The question is which of 10 crystals that contain gallium reaches a band gap of 0.53 eV, with a tolerance of 0.06 eV. PBEsol calculations in GPAW 26.7.0 test one candidate at a time. The table gives the mean atomic mass, already known, for every candidate.

| candidate | structure | mean atomic mass (u) |
|---|---|---|
| Ga2CdS4 | Ama2 | 54.3 |
| ScGaN2 | P-4m2 | 35.7 |
| GaBSb2 | P3m1 | 81.0 |
| GaInO3 | Cm | 46.5 |
| AlGa5P6 | P3m1 | 46.8 |
| Al2GaIn3As6 | P-4m2 | 76.5 |
| ZnGa2Se4 | Aem2 | 74.4 |
| AlGa3P4 | Amm2 | 45.0 |
| ScAlGa4In2As8 | Pm | 73.7 |
| GaBiSbP | Pmm2 | 107.9 |

Earlier results for crystals that contain gallium link mean atomic mass and band gap: where the mean atomic mass is higher, the band gap is mostly smaller. This rule guides the search.

1. ZnGa2Se4 comes first. Its band gap is 1.20 eV.
2. The result is too high. Next is GaBiSbP, whose mean atomic mass is higher at 107.9 u, and it gives 0.00 eV.
3. That lies below the target. Choosing a lower mean atomic mass leads to GaBSb2, at 81.0 u, which gives 0.00 eV.
4. Since the value is too low, Al2GaIn3As6 follows, with its lower mean atomic mass of 76.5 u. The result is 0.37 eV.

The results and the rule behind the search point to a mean atomic mass between 74.4 u and 76.5 u, and none of the untried candidates lies within that range. Of the crystals computed in four runs, Al2GaIn3As6 came closest, at 0.37 eV.